Using PBE in GPAW 26.7.0, we look for the biaxial strain in the (001) plane at which Fe6SiGe (P4/mmm) reaches a volume per atom of 11.773 Å³, allowing 0.010 Å³ either way. Only a fixed set of settings is available for runs, namely -2, -1, 0, +1 and +2 %.

The first result, at 0 %, is 11.810 Å³. The value so far is too high. Since stretching a crystal usually gives it more volume, the next setting to try is −2 %, and it gives 11.646 Å³.

Since the target falls between −2 % and 0 %, the next run is at −1 %, in between. The result is 11.737 Å³. The search ends without a match. The target of 11.773 Å³ lies between the results for −1 % and 0 %, which are neighbouring settings, but neither result is within the tolerance. The closest is −1 % with 11.737 Å³. A straight line between the two results would reach the target at about −0.5 %.

For reference, this is the full list of runs, oldest first:

| strain (%) | volume per atom (Å³) |
|---|---|
| 0 | 11.810 |
| −2 | 11.646 |
| −1 | 11.737 |